Using VASP 6.6.1 at the PBEsol level, we search for the pressure at which the volume per atom of ScNbO4 (P-4m2) equals 9.956 Å³ within 0.040 Å³. The set of settings at which runs were possible comprises 0, 5, 10 and 20 GPa and no others.

We begin at 0 GPa, which gives 10.422 Å³.
The current value is too high. As pressure lowers the volume per atom, the appropriate next setting is 10 GPa, for which the calculation returned 9.932 Å³.
With this result inside the tolerance, the search is complete after two runs in total.
Between the runs, a value of exactly 9.956 Å³ is expected near 9.51 GPa.